For Rb2SnCl6 (Fm-3m), the question is which pressure gives a lattice parameter a of 10.05 Å within 0.02 Å. It is answered with r2SCAN calculations, run in GPAW. Only the settings 0, 0.5, 1, 1.5 and 2 GPa are available for runs.

The search starts at 0 GPa, with a result of 10.14 Å.

It is known that pressure usually shortens the lattice parameters. As the value obtained so far is too high, the search moves to 0.5 GPa, and the result there is 10.04 Å. The target, 10.05 Å, is reached within the tolerance, so the search ends.